**Search among crystals of space group R-3 for a target volume per atom**

Goal: find which of 12 crystals of space group R-3 has a volume per atom of 16.4 Å³, within 0.6 Å³. Candidates are calculated one at a time with PBEsol in Quantum ESPRESSO 7.5. Known mean atomic masses of the candidates:

| candidate | mean atomic mass (u) |
|---|---|
| VAgO3 | 41.36 |
| MgFeO3 | 25.63 |
| HfCdB2O6 | 40.85 |
| Si3GeO8 | 23.74 |
| Sn | 118.71 |
| Ba2LaSbO6 | 63.13 |
| LiNbCl6 | 39.07 |
| Li2NbBiSe6 | 78.96 |
| LiVF3 | 22.98 |
| Ba2CuB6O12 | 28.34 |
| GeSn3O8 | 46.40 |
| Na2MoSiO6 | 26.60 |

Earlier results show that for crystals of space group R-3 the mean atomic mass and the volume per atom mostly rise together: a higher mean atomic mass, a larger volume per atom. The choice follows this rule.

Starting with Si3GeO8, we obtain a volume per atom of 7.6 Å³. Below target. The next candidate, Ba2LaSbO6, has a higher mean atomic mass of 63.13 u and gives 16.0 Å³. This crystal is therefore the one looked for. Search complete after two runs.